Comparing crystals that contain selenium against a target formation energy

Among 12 crystals that contain selenium, we look for one with a formation energy of -0.444 eV/atom, within 0.030 eV/atom, calculating each candidate separately with MACE-MPA-0+D3(BJ) in MACE 0.3.16. The table below lists the mean atomic mass of each candidate, which is already known.

| candidate | structure | mean atomic mass (u) |
|---|---|---|
| Zn2Cd2Te3Se | R3m | 102.17 |
| BiSb6AsSe12 | Pm | 98.11 |
| BiSb3Te3Se3 | R3m | 119.40 |
| Mg2ZnCdSe2S2 | Cm | 56.06 |
| Zn2CdSe3 | P3m1 | 80.01 |
| Zn2Pb3SeS4 | R3m | 95.96 |
| ZnHgSeS | P3m1 | 94.25 |
| MoSeS | P3m1 | 68.99 |
| Hf4TeSe6S | P3m1 | 112.29 |
| Cd4Hg4Te3Se4S | Imm2 | 123.92 |
| ZnSe | R3m | 72.18 |
| Bi2Sb6Te6SeS5 | Pm | 107.67 |

Earlier results indicate that, for crystals that contain selenium, the formation energy is mostly higher where the mean atomic mass is higher. The choice of candidates follows this pattern.

For ZnSe, the first candidate, the calculated formation energy is -0.688 eV/atom.

The value falls short of the target, so the next choice is ZnHgSeS, whose mean atomic mass is higher at 94.25 u. Its result is -0.464 eV/atom.

That matches the target of -0.444 eV/atom, so this is the crystal that was sought.